This search looked for the share of P replaced by Sb that gave Na3P (I4/mmm) a lattice parameter b of 5.2594 Å, within 0.0200 Å. The lattice parameter b was calculated with PET-MAD-S 1.6, using UPET 0.3.1. We were able to run the calculations at 0, 33.3, 66.7 and 100 % and at no other settings.

A first run was made at 0 %. It gave 4.8795 Å. With the first result too low at the outermost setting, only one direction was left to search. I then ran 66.7 %, and it gave 5.1440 Å. From a straight line through the two most recent runs, the target lay at about 96 %. The next run was made at 100 %, the nearest available setting, and gave 5.2597 Å. The result was within the tolerance, and the search ended here after three runs.